We determine the biaxial strain in the (0001) plane at which the strain normal to the plane of AlInSn2O6 (R3) reaches −1.01 % within 0.10 %, using PBEsol calculations in VASP 6.6.1. Calculations are available only at the following settings: -1, -0.5, +0.5 and +1 %.

The first run, at −0.5 %, gives 0.53 %. The result so far is too high. Given that a crystal that is stretched in a plane usually gets thinner across it, +1 % is chosen next and yields −1.02 %. This agrees with the target within the tolerance. The search ends after two runs. An interpolated value of about +0.990 % corresponds to exactly −1.01 %.